The goal here is to find the biaxial strain in the (001) plane at which Cs2SnPbCl6 (P4/mmm) has a minimum direct gap of 1.25 eV, within 0.02 eV. We answer this with r2SCAN, using VASP 6.6.1. The structures used here come from an earlier relaxation with PBEsol, not with the method of the present calculations. The set of allowed settings is limited to -2, -1, 0, +1 and +2 %.

The search begins with a run at 0 %, which gives 1.38 eV. We are above the target, but one run cannot tell us the direction. A second run at -2 % gives 1.06 eV. A linear estimate from the last two runs puts the target near -0.8 %. The nearest setting we can use is -1 %. It gives 1.25 eV. After three runs, we have our answer: at -1 %, the value is 1.25 eV.